### The pressure at which CoAg (R-3m) reaches a target mean nearest-neighbour distance

We sought the pressure at which the mean nearest-neighbour distance of CoAg (R-3m) reaches 2.6817 Å, within 0.0030 Å, using MACE-MPA-0 calculations in MACE 0.3.16. No setting other than 0, 3, 6, 9 and 12 GPa is accessible to the calculations.

We started at 12 GPa and obtained 2.6697 Å. So far the result is too low. It is known that pressure usually brings the atoms closer together. The search therefore moves to 6 GPa. There the value is 2.6924 Å. From the last two runs, a linear estimate puts the target at about 8.8 GPa. The run at the nearest setting, 9 GPa, yielded 2.6806 Å. This meets the tolerance. In total, the search required three runs.